Calculations with r2SCAN+D3(BJ)-ATM in the unnamed plane-wave code, one candidate at a time, should find which of 10 crystals of space group P4/mmm that contain nitrogen has a volume per atom of 11.889 Å³ within 0.100 Å³.

We start from the mean atomic mass of each candidate, which the table gives:

| candidate | mean atomic mass (u) |
|---|---|
| Zr2AsN | 67.8 |
| Zr3NbN4 | 52.8 |
| ScAlN2 | 25.0 |
| ScInN2 | 46.9 |
| Ti3NbN4 | 36.6 |
| ZrNbCN | 52.5 |
| Zr2CN | 52.1 |
| Sc3InN4 | 38.2 |
| NbV3N4 | 37.7 |
| NbMo3N4 | 54.6 |

Earlier results for crystals of space group P4/mmm that contain nitrogen show that those with a higher mean atomic mass mostly have a larger volume per atom, and this guides the choice of the next candidate.

For Sc3InN4, the first candidate, the calculated volume per atom is 11.628 Å³. A higher mean atomic mass should raise the value, so we try ScInN2 (46.9 u) and find 11.958 Å³. This crystal is therefore the one the search looks for.